Finding a crystal with a given minimum direct gap among crystals that contain barium

The task is to find which of 11 crystals that contain barium has a minimum direct gap of 1.25 eV, within 0.20 eV. For this, the minimum direct gap of one candidate after another is calculated with HSE06@PBE, using GPAW. A different method, r2SCAN, had been used to relax the crystal structures before these calculations were made.

Before the search is started, the mean atomic mass is known for every candidate, as shown below.

```
candidate    structure  mean atomic mass (u)
Ba2ZrHfO6       P4/mmm                 64.04
BaGa2Te4          Cccm                112.45
BaHf2PbO6       P4/mmm                 79.75
BaO          rock salt                 76.66
BaIF            P4/nmm                 94.41
Ba4PdO6           R-3c                 68.34
Ba3Nb2O8          R-3m                 55.83
BaSe3          P-42_1m                 93.56
Ba4ZrHf3S12        P-1                 78.04
BaZr2SnO6        I-42m                 53.45
BaCO3              R3m                 39.47
```

Earlier results for crystals that contain barium show that those with a higher mean atomic mass mostly have a smaller minimum direct gap. This is used to guide the choice of the next candidate.

1. First, BaCO3 is calculated, and a value of 6.67 eV is found.
2. This result is too high, so a crystal with a higher mean atomic mass is chosen next: BaIF, whose mean atomic mass is 94.41 u. It gives 4.99 eV.
3. The value is too high. The next candidate is therefore BaGa2Te4, whose mean atomic mass of 112.45 u is higher, and 1.33 eV is found for it.

This result lies within the tolerance, and the search among the crystals is stopped here after three runs.